The task is to find the biaxial strain in the (11-20) plane at which Al2BiP (R3m) has a volume per atom of 26.3 Å³, within 0.1 Å³. I use PET-OMat-S in UPET for the calculations. Runs are available at -0.75, 0, +0.75 and +1.5 % and at no other setting.

At 0 %, the first result is 26.6 Å³.

The value so far is too high. Since stretching a crystal usually gives it more volume, I know which side to search on, and I try -0.75 % next. It gives 26.3 Å³. This meets the target of 26.3 Å³ within the tolerance, and the search stops.